This search looks for the share of P replaced by As that gives InP (zinc blende) a density of 5.093 g/cm³, within 0.050 g/cm³. Each run is a calculation with GFN1-xTB in tblite 0.8.0. Runs were possible at a fixed set of values, namely 0, 25, 50, 75 and 100 %.

The search begins at 75 %, which gives 5.363 g/cm³. Too high, then. One point alone does not reveal the direction, so the next run is at 50 %. It returns 5.111 g/cm³. That is within the tolerance, so the search ends here.